For AlB2SbP2 (P3m1), the share of P replaced by As was sought at which the lattice parameter b equalled 3.636 Å to within 0.005 Å. The lattice parameter b was calculated with HSE06 using the unnamed code. Only the settings 0, 25, 50, 75 and 100 % were accessible to the calculations.

The first run, at 75 %, gave 3.667 Å. Being too high, the result called for a second run, since one run alone did not indicate the direction. At 100 %, the value was 3.691 Å. A linear estimate put the target at approximately 43 %. The closest setting that could be used was 50 %, where the result was 3.639 Å. The value was within the tolerance, so the search concluded after three runs.